Tuning the mean nearest-neighbour distance of GaCuS2 (R-3m) by biaxial strain in the (0001) plane

The question is which biaxial strain in the (0001) plane brings the mean nearest-neighbour distance of GaCuS2 (R-3m) to 2.433 Å, with a tolerance of 0.003 Å. It is answered with LDA calculations in SIESTA 5.4.2. No runs can be made at settings other than -3, -1.5, 0, +1.5 and +3 %.

A first run at 0 % yields 2.459 Å. So far the result is too high. It is known that stretching a crystal usually moves its atoms apart. This points to −3 % as the next setting, and it gives 2.435 Å. With this result the target of 2.433 Å is met within the tolerance, after two runs in total.